## Finding one of the crystals of four elements with the wanted elastic constant C13

We set out to find which of 10 crystals of four elements has an elastic constant C13 of 23.73 GPa, within 5.00 GPa, calculating the elastic constant C13 with PET-OMat-S in UPET for one candidate at a time.

The volume per atom of each candidate is known from earlier calculations and is listed in the table below.

| candidate | structure | volume per atom (Å³) |
|---|---|---|
| TiNbMoC2 | R3m | 12.28 |
| HfTi4V2N7 | R3m | 9.69 |
| TiCrCN | R3m | 9.40 |
| GeSn4Te4S | R3m | 30.70 |
| AlInCoCu | P4mm | 14.35 |
| Cd3CoAgPd3 | P4mm | 17.09 |
| GaInSbAs | R3m | 30.18 |
| CaYFe2O5 | P4/mmm | 12.60 |
| K2NbSbO6 | P4/mmm | 13.19 |
| ScGaIn2O6 | P-6m2 | 12.63 |

Within crystals of four elements, earlier results show the volume per atom and the elastic constant C13 moving in opposite directions for the most part, with a larger volume per atom mostly meaning a lower elastic constant C13, and this informed the order of the search. A first calculation, for TiCrCN, yielded an elastic constant C13 of 123.38 GPa. Since the value lay above the target, the next candidate was GaInSbAs, which has a larger volume per atom of 30.18 Å³, and its calculation returned 21.33 GPa. That matches the target of 23.73 GPa, and the search was complete.